The aim is to find the pressure at which BaSrTiSnO6 (Pmmm) has a minimum optical phonon frequency of 107 cm⁻¹, to within 1 cm⁻¹. I use rigid-ion Morse in LAMMPS. The settings I can compute are limited to 0, 2.5, 5 and 7.5 GPa.

Run one, at 5 GPa: 110 cm⁻¹.
The value is above the target. To find the direction, I run a second point at 7.5 GPa, which gives 114 cm⁻¹.
From a straight line through the last two points, the target lies at roughly 3.1 GPa. I use 2.5 GPa and get 106 cm⁻¹.
This meets the target within the tolerance, which ends the search after three runs.